### Candidates from crystals of three elements for a given minimum direct gap

Target: a minimum direct gap of 0.98 eV, within 0.08 eV, for one of 15 crystals of three elements. Calculations are done one at a time with PBE+D4 in CP2K. Each candidate already has a calculated formation energy. These are:

\begin{tabular}{lrr}
\hline
candidate & structure & formation energy (eV/atom) \\
\hline
Al4BiSb3 & P-4m2 & -0.034 \\
Al3SbAs2 & Cm & -0.274 \\
Al2AsP & R3m & -0.509 \\
Zn3CdSe4 & Amm2 & -0.588 \\
Al3SbAs2 & I-4m2 & -0.278 \\
Al2SeS & P-6m2 & -0.815 \\
MgZn2S3 & I-4m2 & -1.134 \\
As2Te2S & R3m & -0.049 \\
BiPO4 & P2\_1/c & -1.881 \\
CdHgS2 & P-4m2 & -0.484 \\
MgHgS2 & P-4m2 & -0.860 \\
MgSiN2 & R3m & -0.916 \\
ZnIn2Se4 & I-4 & -0.576 \\
In2SiO5 & Pnma & -1.986 \\
MgZnSe2 & Cm & -0.920 \\
\hline
\end{tabular}

For crystals of three elements, earlier results link a higher formation energy with a smaller minimum direct gap in most cases. Candidates are picked with this in mind. First candidate: In2SiO5, with a minimum direct gap of 2.11 eV. To bring the value down, MgZn2S3 is chosen (formation energy -1.134 eV/atom, higher). Result: 2.40 eV. MgZn2S3 does not fit the trend and moves the value away from the target. The formation energy cannot be the whole story. Since the value is too high, a crystal with a higher formation energy is chosen next. This is Al3SbAs2 (Cm), with -0.274 eV/atom, and it gives 0.77 eV. Linear estimate: target at a formation energy near -0.385 eV/atom. Of the remaining candidates, CdHgS2 at -0.484 eV/atom comes closest. Result: 0.27 eV. Contrary to the guide, CdHgS2 gives a result further from the target. The search goes on with the formation energy as a rough pointer only. To bring the value up, MgZnSe2 is chosen (formation energy -0.920 eV/atom, lower). Result: 1.71 eV. On a linear estimate, the required formation energy is about -0.699 eV/atom. The nearest remaining crystal, Zn3CdSe4 with -0.588 eV/atom, gives 1.02 eV. This is the crystal that was looked for, so the search stops here.